## Selecting from films with (11-20) faces by surface energy

This section describes a search among 12 films with (11-20) faces for a surface energy of 0.803 J/m², within a tolerance of 0.080 J/m². Each candidate was calculated in turn with PET-OMAD-S as implemented in UPET 0.3.1.

From earlier calculations, the mean nearest-neighbour distance of each candidate is known. We list these values here.

```
candidate         crystal structure    film  mean nearest-neighbour distance (Å)
Nb2C(11-20)               CdI2 type   4.7 Å                               2.0890
Y2ScAlN4(11-20)                 R3m   6.5 Å                               2.0619
AlGa2As2P(11-20)               P3m1   7.9 Å                               2.3855
Hg2AsI(11-20)                   R3m   9.0 Å                               2.5920
Si2Ge5C(11-20)                 P3m1   5.6 Å                               2.2061
Ba2SO(11-20)                   P3m1   4.6 Å                               2.5478
GaInAsN(11-20)                 P3m1   7.5 Å                               2.0753
Al3BAs4(11-20)                  R3m   9.6 Å                               2.2894
VP(11-20)                 NiAs type  12.4 Å                               2.3326
Zn2TeS(11-20)                   R3m   4.0 Å                               2.3322
Ti2InC(11-20)              P6_3/mmc   4.7 Å                               2.2545
MgTe(11-20)                wurtzite   6.8 Å                               2.7345
```

In earlier results for films with (11-20) faces, the mean nearest-neighbour distance and the surface energy mostly move in opposite directions, so that a larger mean nearest-neighbour distance goes with a lower surface energy. We use this to pick candidates.

Starting with MgTe(11-20), we obtain a surface energy of 0.339 J/m².

Since the result is too low, we moved to a smaller mean nearest-neighbour distance and calculated Hg2AsI(11-20) (2.5920 Å), obtaining 0.082 J/m².

Here the rule of thumb does not hold: Hg2AsI(11-20) moves the result away from the target. Other factors besides the mean nearest-neighbour distance evidently matter, and the search continues. Since the result is too low, we moved to a smaller mean nearest-neighbour distance and calculated AlGa2As2P(11-20) (2.3855 Å), obtaining 0.744 J/m².

This crystal is the one we were looking for, and the search ends here.